Target: a formation energy of -0.42 eV/atom, within 0.10 eV/atom, among 13 crystals of space group I4/mcm. Candidates are computed in turn with PBEsol in Quantum ESPRESSO 7.5.

Earlier calculations give the mean nearest-neighbour distance of each candidate:

```
candidate  mean nearest-neighbour distance (Å)
Zr2Si                                    2.742
Mo5SiB2                                  2.291
CaTiO3                                   2.035
NaGaS2                                   2.486
Pd2B                                     2.316
KClF4                                    1.969
SnPbO3                                   2.171
SrSnO3                                   2.160
Hf2Ni                                    2.658
NbV4Si3                                  2.437
AgAuF4                                   2.038
CsHF2                                    1.627
SrNbO3                                   2.146
```

Earlier results for crystals of space group I4/mcm show that a larger mean nearest-neighbour distance mostly goes with a higher formation energy, which guides the choice.

1. AgAuF4 comes first. Its formation energy is -1.11 eV/atom.
2. Since the result falls short of the target, the next candidate is chosen with a larger mean nearest-neighbour distance. This is Mo5SiB2, with a mean nearest-neighbour distance of 2.291 Å, and its calculation yields -0.46 eV/atom.

This crystal fits the target, so the search stops here.